The question is which pressure brings the lattice parameter a of CuO (P4_2/mmc) to 2.9142 Å, within 0.0040 Å. Calculations with PBE in VASP answer it. Runs are possible only at 0, 2, 4, 6 and 8 GPa.

The search starts at 8 GPa. The result is 2.8803 Å.
So far the result is too low. Since pressure usually shortens the lattice parameters, the next setting is 4 GPa. It gave 2.9148 Å.
This is close enough to 2.9142 Å. The search is complete.
By interpolation, the setting for exactly 2.9142 Å is about 4.07 GPa.